# Reaching a target density in HfMoO5 (C2) by varying the pressure

The task is to find the pressure that brings the density of HfMoO5 (C2) to 7.090 g/cm³, within 0.020 g/cm³. Each run is a PET-MAD-S 1.6 calculation in UPET 0.3.1. Runs are available only at 0, 2, 4 and 8 GPa.

First run: at 0 GPa, the result is 6.822 g/cm³.

At this point the value is too low. A known fact helps here: pressure raises the density. It points the search toward 2 GPa. The value for 2 GPa is 6.955 g/cm³.

A linear estimate from the last two runs points to about 4.0 GPa. The closest setting we can use is 4 GPa. The result there is 7.082 g/cm³.

This falls within the tolerance. No further runs are needed.